We search 9 crystals of space group I4/m for one with an electronic permittivity of 4.58, give or take 0.09, running PBEsol in VASP 6.6.1 for one candidate at a time. The band gaps of the candidates come from earlier calculations and are listed below.

```
candidate  band gap (eV)
Sr2TaGaO6            4.1
Mg2ZrTiO6            2.5
La2ScAlO6            3.5
Sr2TiSnO6            3.0
Ca2ZnWO6             3.0
Ca2ScVO6             1.6
Ba2NbBiO6            2.2
HfTiPb2O6            2.1
Mg4ZnO5              3.2
```

Among crystals of space group I4/m, a larger band gap mostly goes with a lower electronic permittivity, according to earlier results. The search uses this to pick candidates.

We start with Sr2TiSnO6 and get 4.98.

The result lies above the target. Next is La2ScAlO6, whose band gap is larger (3.5 eV), and it yields 5.04.

The value for La2ScAlO6 drifts away from the target. The band gap guides the search only in part, and we proceed. We need a lower value and turn to Sr2TaGaO6, with a larger band gap of 4.1 eV. It returns 4.56.

This crystal is the one the search looks for, so it stops here.